I want the density of H5C9SClO (P-1) to come to 2.06 g/cm³, within 0.02 g/cm³, and I search for the pressure that achieves this with r2SCAN+D3(BJ) calculations in the unnamed code. I can only run the calculations at 0, 2, 4 and 8 GPa, so the answer must be picked from these settings.

The first calculation is at 2 GPa. It gives 1.94 g/cm³. The value so far is too low. Since pressure raises the density, I know which side to search on, and I try 4 GPa next. It gives 2.06 g/cm³. That is close enough to 2.06 g/cm³, and the search ends.